# Tuning the density of InH2F (P4/mmm) by biaxial strain in the (001) plane

At which biaxial strain in the (001) plane does InH2F (P4/mmm) have a density of 3.763 g/cm³, to within 0.005 g/cm³? We address this with PBEsol calculations in GPAW 26.7.0. Runs were possible only at the settings -1.5, -1, -0.5 and 0 %.

Run one is at 0 %, with a result of 3.725 g/cm³. The value obtained so far is too low. Since stretching a crystal usually lowers its density, the search moves to -1 %. This run gives 3.798 g/cm³.

Fitting a straight line to the last two runs points to about -0.52 %. We take -0.5 % as the nearest option. The result is 3.761 g/cm³. The result is within the tolerance. No further runs are needed.